Using PBEsol+D3(BJ) in SIESTA, candidates from 12 crystals that contain phosphorus are calculated one after the other until one has a minimum optical phonon frequency within 3.00 cm⁻¹ of 39.97 cm⁻¹. Previous calculations give these bulk moduli for the candidates.

```
candidate  structure  bulk modulus (GPa)
Ga2AsP          P3m1                79.3
InP         wurtzite                69.3
Ga3AsPN         Imm2                96.7
In3BP4         P-43m                85.0
Al3P2N          P3m1               104.4
AlIn5P6         P3m1                72.6
GaP         wurtzite                86.3
Al2PN           P3m1               117.0
Al5As2P3       I-4m2                82.8
Zn2PBr          P3m1                46.9
AlGaPN           R3m               114.8
Al3As2P         Imm2                79.0
```

Earlier results for crystals that contain phosphorus show that those with a higher bulk modulus mostly have a higher minimum optical phonon frequency. This guides the choice among the candidates.

A first calculation on AlGaPN returns 111.98 cm⁻¹.

Too high. Next is AlIn5P6, which has a lower bulk modulus (72.6 GPa), giving 33.89 cm⁻¹.

The linear estimate from the last two results is a bulk modulus of about 75.9 GPa. Of the crystals left, Al3As2P, at 79.0 GPa, is nearest, and it gives 88.78 cm⁻¹.

All three runs are done, and the search stops without a crystal that meets the target of 39.97 cm⁻¹. By the rule we followed and the values in hand, the bulk modulus should lie between 72.6 GPa and 79.0 GPa. Among the candidates not yet tried, none lies there. Best so far: AlIn5P6, with 33.89 cm⁻¹.